Target: a band gap of 0.579 eV for ZnSiN2 (R3m), within 0.010 eV. The biaxial strain in the (0001) plane is varied in PBE+D3(BJ) runs with Quantum ESPRESSO 7.5. Settings are limited to -1.5, -0.75, 0, +0.75 and +1.5 %.

The search starts at 0 %, which gives 0.720 eV. This is above the target. With a single run the direction is unclear, so -1.5 % is tried next: 0.832 eV.

Drawing a straight line through the last two results puts the target near +1.89 %. The closest available setting is +1.5 %, which gives 0.583 eV. This meets the target of 0.579 eV within tolerance, and no further runs are needed.